Which strain along [100] under uniaxial stress brings the volume per atom of ZrWMo2S8 (Pmm2) to 18.27 Å³, give or take 0.02 Å³? The answer comes from PBE+D3(BJ) calculations in VASP. The data set covers -2, -1, 0, +1 and +2 % and no intermediate settings.

Starting at 0 % gives a value of 18.17 Å³. The value so far is too low. Since stretching a crystal usually gives it more volume, the next run uses +2 %, which gives 18.39 Å³.

Following a straight line through the last two points, the target should be reached near +0.9 %. At +1 %, the closest available setting, the result is 18.28 Å³. Since this lies within the tolerance of the target, no further runs are needed.